At which pressure does the volume per atom of Au2Bi (cubic Laves) come to 21.785 Å³, within 0.020 Å³? This is answered with calculations using PBE in VASP 6.6.1. The choice is limited to 0, 0.5, 1 and 1.5 GPa, because runs were possible only at these settings.

Starting at 0 GPa gives a value of 21.996 Å³. Up to this point the value was too high. It is known that pressure lowers the volume per atom, so the search moved to 1 GPa and obtained 21.786 Å³. The result lies close enough to 21.785 Å³ to count as a match, and the search stopped here.